### Candidates from crystals of space group P6/mmm for a required minimum optical phonon frequency

Candidates: 9 crystals of space group P6/mmm. Wanted: a minimum optical phonon frequency of 457 cm⁻¹, allowing 20 cm⁻¹. Each is calculated in turn with PBEsol in VASP. Earlier calculations already give the bulk modulus of every candidate. Listed below.

```
candidate,bulk modulus (GPa)
ScB2,200.6
YGa2,81.2
SrCu5,94.4
HfB2,266.1
WB2,341.5
BaGa2,41.5
NbGa2,143.7
LuB2,188.0
In2Ni3Ag,118.3
```

Earlier results for crystals of space group P6/mmm show that those with a higher bulk modulus mostly have a higher minimum optical phonon frequency. Used this to choose the next candidate. Started with BaGa2. Its minimum optical phonon frequency comes out at 79 cm⁻¹. Result below target. Next candidate HfB2, whose bulk modulus of 266.1 GPa is higher. It gives 452 cm⁻¹. Match found: this is the crystal that was looked for. Search closed.